The task is to find which of 12 crystals that contain calcium has an elastic constant C13 of 126.17 GPa, to within 3.00 GPa. The elastic constant C13 is calculated for one candidate at a time with rigid-ion Morse in LAMMPS. Earlier calculations give the following values of mean nearest-neighbour distance for the candidates.

```
candidate,structure,mean nearest-neighbour distance (Å)
Ca2ZnO3,P-3m1,2.27
Ba2CaSn3O9,P4/mmm,2.20
CaTi2ZnO6,P4/mmm,2.07
Ca4ZnO5,I4/mmm,2.27
CaZn5O6,P-4m2,1.99
CaZnSn2O6,R3,2.05
Sr4CaO5,I4/m,2.48
Ca2ZrSnO6,P4/mmm,2.19
SrCaTiSnO6,P4mm,2.11
Ca2ZrTiO6,P4/mmm,2.11
Ca3MgO4,P4/mmm,2.27
CaSc2ZrO6,R3,2.10
```

The selection draws on earlier results for crystals that contain calcium, in which a larger mean nearest-neighbour distance has mostly been accompanied by a lower elastic constant C13.

1. CaSc2ZrO6 was calculated first and gives 122.09 GPa.
2. This is below the target, so a crystal with a smaller mean nearest-neighbour distance was chosen next: CaZnSn2O6, whose mean nearest-neighbour distance is 2.05 Å. It gives 72.18 GPa.
3. CaZnSn2O6 departs from the rule of thumb, its result lying further from the target, so the mean nearest-neighbour distance alone is an imperfect guide. Next comes CaZn5O6, chosen for its smaller mean nearest-neighbour distance of 1.99 Å because the last result was too low, and it yields 127.94 GPa.

The result lies within tolerance of the target of 126.17 GPa, so the search closes with this crystal.